We look for a crystal with a shear modulus of 44 GPa, within 2 GPa, among 8 crystals that contain lead. Each candidate is calculated separately with SevenNet-l3i5, using SevenNet 0.13.0.

Previous calculations supply the formation energy of all candidates, as shown in the table below.

```
candidate,structure,formation energy (eV/atom)
BaSn2PbO6,Amm2,-1.772
NbGaPb2O6,P4/mmm,-1.788
GePb2C,Cm,0.940
CaSn2PbO6,Fm-3m,-1.702
SiGePb2O8,Cmm2,-1.349
FeSnPb,Ima2,0.205
Zn2GePbO6,R3,-1.254
Si7Ge3Pb2,Cm,0.180
```

The search is guided by a trend seen in earlier results for crystals that contain lead, where a higher formation energy mostly comes with a lower shear modulus.

For GePb2C, the first candidate, the result is 14 GPa. As the result falls short of the target, we turn to a crystal with a lower formation energy, namely Si7Ge3Pb2 (0.180 eV/atom), which yields 20 GPa. The value is below the target. The next candidate therefore has a lower formation energy: Zn2GePbO6, at −1.254 eV/atom, gives 60 GPa. After three runs, the search ends without a match. The results so far, taken together with the rule that guided the search, indicate that the wanted crystal should have a formation energy between −1.254 eV/atom and 0.180 eV/atom. None of the untried candidates falls in that range, however. The closest result was that of Zn2GePbO6, at 60 GPa.